Using VASP with PBEsol, we calculate the electron affinity of 14 films that contain tellurium one at a time, until one reaches 3.92 eV within 0.06 eV. The table below summarizes the band gap of each candidate, taken from earlier calculations.

| candidate | crystal structure | film | band gap (eV) |
|---|---|---|---|
| SrGeTeO6(11-20) | P312 | 7.6 Å | 1.516 |
| AlCuTe2(11-20) | P3m1 | 4.2 Å | 1.758 |
| LiAgTe(110) | half-Heusler | 6.9 Å | 0.714 |
| MgTe(10-10) | P6_3mc | 3.9 Å | 2.815 |
| ZnBe3Cd2Te3Se3(10-10) | P31m | 12.2 Å | 1.698 |
| Zn4HgTe2Se3(11-20) | R3m | 8.3 Å | 1.387 |
| KNaLi2Te2(110) | Pmma | 7.0 Å | 1.785 |
| MgCdTe2(11-20) | P3m1 | 9.2 Å | 2.057 |
| Mg2HgTe2Se(100) | Imm2 | 4.5 Å | 1.852 |
| BeCd4Te3Se2(010) | Cm | 4.3 Å | 2.138 |
| ZnCd2Te3(100) | I-4m2 | 6.7 Å | 1.486 |
| SiTe2(110) | I-42d | 15.5 Å | 0.915 |
| Ge3SnTe4(010) | Cm | 6.3 Å | 0.339 |
| GeSn4Te5(100) | I4 | 19.7 Å | 0.445 |

The choice is guided by what earlier results show for films that contain tellurium. Within this group, a larger band gap mostly comes with a smaller electron affinity.

Our starting candidate is ZnBe3Cd2Te3Se3(10-10). Its electron affinity turns out to be 3.73 eV. The result is below the target. We therefore choose a candidate with a smaller band gap, namely ZnCd2Te3(100) at 1.486 eV, and obtain 3.69 eV. This result for ZnCd2Te3(100) lies further from the target, which the rule of thumb did not predict. So the band gap is only part of the picture, and we carry on. We are below the target, and a crystal with a smaller band gap comes next: Zn4HgTe2Se3(11-20), at 1.387 eV. Its result is 3.94 eV. With this, the target of 3.92 eV is met, and the search among the crystals ends.